The question here is at which pressure the minimum direct gap of BaAlGeH (P3m1) reaches 1.25 eV, within 0.01 eV, and we answer it with PBE calculations in Elk 10.4.9. The geometries were taken from an earlier relaxation with PBEsol. The settings open to us are 0, 2, 4 and 8 GPa, and no runs are possible in between.

The search begins at 0 GPa, where the value is 1.20 eV. The first run used the setting at the very end of the range, and its result came out too low. That leaves only the settings on one side of it, so the next run used 2 GPa, which gave 1.23 eV. The linear estimate from the last two runs is about 3.3 GPa. The closest setting we can use is 4 GPa, which yields 1.25 eV. The result is within the tolerance, which completes the search after three runs.

Here is the full list of runs from this page, kept in the order we ran them.

| pressure (GPa) | minimum direct gap (eV) |
|---|---|
| 0 | 1.20 |
| 2 | 1.23 |
| 4 | 1.25 |